The longitudinal speed of sound of 13 crystals that contain aluminium is computed candidate by candidate at the PET-OMAD-S level in UPET until a value of 5.17 km/s within 0.10 km/s is obtained.

For each candidate, the volume per atom obtained in earlier calculations is summarised in the table below.

| candidate | structure | volume per atom (Å³) |
|---|---|---|
| Al2GaIn3N6 | P3m1 | 13.1 |
| GaAlAs2 | I-42d | 22.8 |
| AlGaS3 | C2/m | 18.7 |
| Al3Ir | P-6m2 | 15.3 |
| AlGaRu2 | Heusler | 13.2 |
| Mg5Al3 | Amm2 | 19.7 |
| Sc5AlN6 | Cm | 12.6 |
| AlGaIn3Sb5 | Cm | 32.1 |
| Al2In2SbAs2P | Amm2 | 26.2 |
| BaSrAl8 | C2/m | 22.3 |
| Sc3AlIr4 | Im-3m | 15.4 |
| Al5Cu | Pmmm | 15.2 |
| Y6ScAlN8 | R-3m | 13.1 |

In previous results for crystals that contain aluminium, the volume per atom and the longitudinal speed of sound tend to move in opposite directions, so a larger volume per atom is taken to indicate a lower longitudinal speed of sound when candidates are selected.

AlGaIn3Sb5 is calculated first and gives 3.74 km/s. Since this result is too low, a crystal with a smaller volume per atom is selected next: Al2In2SbAs2P, with 26.2 Å³, which gives 4.53 km/s. A linear estimate from the last two results puts the target near a volume per atom of 21.4 Å³. The nearest remaining candidate, BaSrAl8, with 22.3 Å³, yields 4.89 km/s. From a straight line through the two most recent results, a volume per atom of about 19.3 Å³ is expected to meet the target. Mg5Al3 (19.7 Å³) comes closest among those left and gives 5.22 km/s. This crystal is therefore the one sought, and the search was ended after four runs.